# Search among crystals that contain indium for a specified refractive index at 193 nm

For a set of 12 crystals that contain indium, a candidate with a refractive index at 193 nm of 2.540, within 0.060, was sought. The calculations were performed with VASP and r2SCAN, one candidate at a time. Earlier calculations provide the band gap for every candidate. These values are given below.

| candidate | band gap (eV) |
|---|---|
| Mg4GaInAg2S8 (Amm2) | 2.4 |
| In2O3 (R-3c) | 1.8 |
| In3Fe (P4_2/mnm) | 0.4 |
| InCuSe2 (P-4m2) | 0.0 |
| In12FeOs3 (Amm2) | 0.5 |
| LaInO3 (cubic perovskite) | 2.4 |
| AlGa4In3N8 (Pm) | 1.1 |
| InTe (I4/mcm) | 0.2 |
| GaInCu2S4 (I-42m) | 0.6 |
| In3Os (P4_2/mnm) | 0.6 |
| Ga3InS6 (P1) | 2.3 |
| GaInS2 (I4/mcm) | 0.0 |

The choice of the next candidate was based on earlier results for crystals that contain indium, according to which a larger band gap is mostly accompanied by a higher refractive index at 193 nm.

1. The first candidate was AlGa4In3N8, for which a refractive index at 193 nm of 2.376 was obtained.
2. The value being below the target, the next candidate was In2O3, which has a larger band gap (1.8 eV). It gave 2.257.
3. Contrary to expectation, the value obtained for In2O3 lies further from the target, showing that the band gap alone does not govern the outcome. The search was continued. Since the value fell short of the target, Ga3InS6, with a larger band gap of 2.3 eV, was calculated next, yielding 2.506.

This crystal matches the target of 2.540 within the tolerance and was accordingly taken as the result of the search.